# Matching a desired electron affinity within a set of films with (001) faces that contain oxygen

The question here is which of 13 films with (001) faces that contain oxygen has an electron affinity of 3.943 eV, within 0.100 eV. The electron affinity is calculated one candidate at a time with HSE06@PBE in GPAW. The geometries were taken from an earlier relaxation with PBEsol. For each candidate, the band gap is already known from previous calculations. The values are:

```
candidate        crystal structure                    film  band gap (eV)
ZrSiO4(001)                 I4_1/a                   7.8 Å          6.298
CdSnO3(001)                   C2/m                  14.1 Å          2.274
NaClO3(001)                 P2_1/m                   6.2 Å          6.890
CsSbO2(001)                   C2/c                   4.7 Å          3.600
Al2SiO5(001)                  Cmcm                   9.1 Å          7.109
Zr3Si3S4O8(001)                  –   8 Å, S at the surface          2.419
PbGeO3(001)                   C2/m                   6.7 Å          2.967
Hf3Ge2O10(001)                   –  8 Å, Ge at the surface          4.328
ZnO(001)                 rock salt                  14.9 Å          2.570
ZrO2(001)                 I4_1/amd                  10.7 Å          5.153
ZrHfO4(001)                   P2_1                  10.5 Å          3.680
MgZr2O5(001)                  Cmcm                  15.6 Å          5.332
MgTa2O6(001)              P4_2/mnm                  13.8 Å          4.692
```

Earlier results for films with (001) faces that contain oxygen show that those with a larger band gap mostly have a smaller electron affinity. This guides the choice of the next candidate.

The search begins with ZrO2(001). Its calculated electron affinity is 1.994 eV. This is too low, so a crystal with a smaller band gap is next: PbGeO3(001), whose band gap is 2.967 eV. It gives 3.766 eV. A straight line through the last two results places the target at a band gap of about 2.749 eV. The closest remaining candidate is ZnO(001) (2.570 eV), which gives 3.958 eV. This crystal therefore meets the requirement, which completes the search.